Question: at which pressure does the volume per atom of SrTiGa2Pt2 (Imm2) reach 19.60 Å³, within 0.02 Å³? Calculations with PBE in VASP 6.6.1 answer it. Runs are available only at 0, 0.5, 1 and 2 GPa.

The search starts at 0 GPa. The result is 20.07 Å³. So far the value is too high. The search moves to 0.5 GPa because pressure lowers the volume per atom. Result: 19.95 Å³.

The last two runs, joined by a straight line, point to about 1.96 GPa. The closest available setting is 2 GPa, which gives 19.60 Å³. This meets the target of 19.60 Å³. No further runs.